The aim here is to find the pressure at which the volume per atom of SrF2 (fluorite) equals 14.75 Å³ to within 0.09 Å³. The calculations use PET-OMAD-S as implemented in UPET 0.3.1. Calculations are available only at 0, 3, 6 and 12 GPa.

The initial run is made at 0 GPa and gives 15.90 Å³. So far the value is too high. It is known that pressure lowers the volume per atom. The next run accordingly used 3 GPa and obtained 15.31 Å³.

A linear estimate from the last two runs places the target near 5.8 GPa. The closest setting that can be used is 6 GPa, and it yields 14.81 Å³. This satisfies the tolerance around the target 14.75 Å³, and the search concludes after three runs.